To find the uniaxial strain along z at which InP (zinc blende) has a shortest interatomic distance of 2.533 Å (within 0.002 Å), I did a series of LDA runs with the unnamed code. Bear in mind that the only settings available for runs are -2.5, -1.5, 0 and +1 %.

At 0 %, the starting point, the result was 2.523 Å.

So far the value had come out too low. As stretching a crystal usually moves its atoms apart, the sensible next step was +1 %, and that run gave 2.532 Å.

That falls within the tolerance, so no further runs were needed.